Calculations with PBEsol in VASP were made to find at which pressure the change in volume per atom of CuAgPdSn (R3m) would come to -7.3 %, with a tolerance of 0.3 %. Calculations could be performed at 3, 6, 9 and 12 GPa, and at these settings alone.

The value obtained in the first run, at 3 GPa, was -2.1 %. The first run used the extreme setting at one end of the available range, and its value was already too high. Only settings on one side of it could therefore bring the value down, and the next run used 9 GPa, which gave -5.7 %.

A straight line through the two most recent runs met the target at roughly 11.7 GPa. Since 12 GPa was the nearest available setting, it was taken next. It gave -7.2 %. With this value inside the tolerance, the search was complete after three runs.